## Finding a crystal with a target bulk modulus among crystals that contain titanium

The task is to find which of 10 crystals that contain titanium reaches a bulk modulus of 279 GPa ±6 GPa. Candidates are run one by one with PET-OMAD-S in UPET 0.3.1. Previous calculations provide the mean nearest-neighbour distance for each candidate, listed below.

\begin{tabular}{lr}
\hline
candidate & mean nearest-neighbour distance (Å) \\
\hline
TiTaAl6 (C2/m) & 2.6941 \\
CaTiPN (R3m) & 2.3007 \\
ZrTi3Ni4Sn4 (P-43m) & 2.5535 \\
ScTiN2 (P4/mmm) & 2.1573 \\
Ti4Mo3N7 (C2/m) & 2.0811 \\
TiCdBi2 (R3m) & 2.8503 \\
TiMoCN (P4/mmm) & 2.1196 \\
TiTaNb2 (Heusler) & 2.8185 \\
Ti2Ag (I4/mmm) & 2.8039 \\
ZrTiMo2Si8 (Pm) & 2.5051 \\
\hline
\end{tabular}

Going by past results for crystals that contain titanium, those with a larger mean nearest-neighbour distance mostly show a lower bulk modulus, and the candidate is chosen accordingly.

1. Starting with TiCdBi2: 44 GPa.
2. As the value fell short of the target, Ti4Mo3N7, whose mean nearest-neighbour distance is smaller at 2.0811 Å, was calculated next and gave 279 GPa.

This crystal fits, so the search stops.